For AlP (zinc blende), I determine with PET-OMat-S calculations in UPET the thickness of a film with (110) faces at which the mean nearest-neighbour distance comes to 2.307 Å within 0.003 Å. Calculations were feasible at 3.9, 7.7, 11.6 and 15.5 Å and at no other setting.

At 7.7 Å, the first calculation yields 2.345 Å.

The value lies above the target. With only one point I cannot tell the direction, so I try 11.6 Å next and obtain 2.357 Å.

The last step went in the wrong direction, so I turn to 3.9 Å, on the other side. This gives 2.305 Å.

This is close enough to 2.307 Å to meet the tolerance, and I stopped there.

The runs are summarized below in the order in which they were made.

| thickness (Å) | mean nearest-neighbour distance (Å) |
|---|---|
| 7.7 | 2.345 |
| 11.6 | 2.357 |
| 3.9 | 2.305 |